The search covers 11 cadmium-doped crystals that contain magnesium. The goal is a substitution energy of -0.70 eV, within 0.05 eV. Each candidate is calculated in turn with PET-MAD-S 1.6 in UPET.

For each candidate, the change in volume per atom is already known from earlier calculations. The values follow.

```
candidate  crystal structure                      defect  change in volume (%)
MgRuSn4               I4/mcm  Cd-doped, cell of 24 atoms                 0.773
Mg3Ag13                 P4mm  Cd-doped, cell of 32 atoms                 0.624
MgAg               CsCl type  Cd-doped, cell of 32 atoms                 0.312
Mg4Ag3Au               Im-3m  Cd-doped, cell of 32 atoms                 0.397
MgGa3               P6_3/mmc  Cd-doped, cell of 24 atoms                 1.042
MgZnO2                    Cm  Cd-doped, cell of 24 atoms                 2.719
Ca2Mg3In                R-3m  Cd-doped, cell of 24 atoms                -1.086
Mg2Ag                 I4/mmm  Cd-doped, cell of 27 atoms                -0.354
Mg2Sc               P6_3/mmc  Cd-doped, cell of 24 atoms                -0.772
Li3Mg2                  P3m1  Cd-doped, cell of 40 atoms                -1.555
MgIn3             Cu3Au type  Cd-doped, cell of 32 atoms                 0.419
```

Earlier results for cadmium-doped crystals that contain magnesium show that a larger change in volume per atom mostly goes with a higher substitution energy. This guides the choice among the candidates. First comes Cd-doped MgRuSn4, with a substitution energy of 0.89 eV. The result is above the target, so a crystal with a smaller change in volume per atom comes next. This is Cd-doped Mg2Sc, with -0.772 %. Its result is -0.33 eV. A linear estimate from the last two results gives a change in volume per atom of about -1.241 %. The nearest remaining candidate is Cd-doped Ca2Mg3In, with -1.086 %. Its result is -0.39 eV. This is above the target. A candidate with a smaller change in volume per atom is needed, and Cd-doped Li3Mg2 (-1.555 %) is chosen. It gives -0.69 eV. This crystal matches the target. The search ends after four runs.